## Selecting one of the crystals of space group Cmcm by its formation energy

The question is which of 11 crystals of space group Cmcm has a formation energy of -0.561 eV/atom, within 0.060 eV/atom. I calculate the formation energy with PBE in VASP 6.6.1, one candidate at a time.

The mean atomic mass is already known for every candidate and is listed below.

| candidate | mean atomic mass (u) |
|---|---|
| DyAl4Ni | 54.9 |
| SrCuO2 | 45.8 |
| VAsO4 | 31.6 |
| MgZr2O5 | 35.8 |
| Sc3Fe2Ge3 | 58.1 |
| Y5Fe2Co3Ge | 73.2 |
| CoWMo2B3 | 66.7 |
| ErMn2SiB | 63.2 |
| Pr2Mn2In9Ru | 109.0 |
| Dy2CdFe2Sn3 | 113.2 |
| YFe2GeB | 56.8 |

For crystals of space group Cmcm, earlier results link a higher mean atomic mass to a higher formation energy in most cases. That guided which candidate I took.

Starting with Dy2CdFe2Sn3, I obtain a formation energy of -0.238 eV/atom.

Above the target, so next comes Pr2Mn2In9Ru, whose mean atomic mass is lower at 109.0 u. It gives -0.164 eV/atom.

Contrary to the rule, Pr2Mn2In9Ru ends up further from the target. Mean atomic mass does not decide everything, and the search goes on. Since the result is above the target, I picked a crystal with a lower mean atomic mass: CoWMo2B3, at 66.7 u. It gives -0.488 eV/atom.

From the last two runs, a straight line reaches the target at a mean atomic mass of about 57.2 u. I took YFe2GeB (56.8 u), the nearest one left, and got -0.370 eV/atom.

This is against the rule of thumb: YFe2GeB lies further from the target than before. Other factors besides mean atomic mass play a part, so I keep searching. Since the result is above the target, I picked a crystal with a lower mean atomic mass: DyAl4Ni, at 54.9 u. It gives -0.552 eV/atom.

This is the crystal I was looking for, so the search ends here.